**Which of the crystals that contain aluminium has the wanted shear modulus**

Which of these 13 crystals that contain aluminium comes to a shear modulus of 156.30 GPa, within 5.00 GPa? Each is calculated in turn with PET-MAD-S 1.6 using UPET 0.3.1. Known from earlier work, the formation energy of each candidate is shown below.

```
candidate     structure  formation energy (eV/atom)
Al3In2Sb2As3         Cm                       -0.38
Y6AlInN8           C2/m                       -1.60
AlGa4InAs6         P3m1                       -0.43
YAl4N5             R-3m                       -1.40
Al3Sb2As          I-4m2                       -0.35
Al2GaSbAs2        I-4m2                       -0.41
Al4InAs3P2          R3m                       -0.58
AlIn2Sb2P         I-4m2                       -0.26
Ti3AlB2        P6_3/mmc                       -0.38
Al2Pb              Immm                        0.26
AlWN2          P6_3/mmc                       -0.79
AlGa3Sb2P2         Amm2                       -0.33
Al2In3Sb3As2        R3m                       -0.29
```

Previous work on crystals that contain aluminium shows that their formation energies and shear moduli mostly move in opposite directions, which guides the selection. Starting with Al3Sb2As, we obtain a shear modulus of 31.93 GPa. The last value is too low. A lower formation energy points to YAl4N5, at -1.40 eV/atom, which gives 153.64 GPa. Its value matches the target of 156.30 GPa within the tolerance, so this is the crystal the search looked for.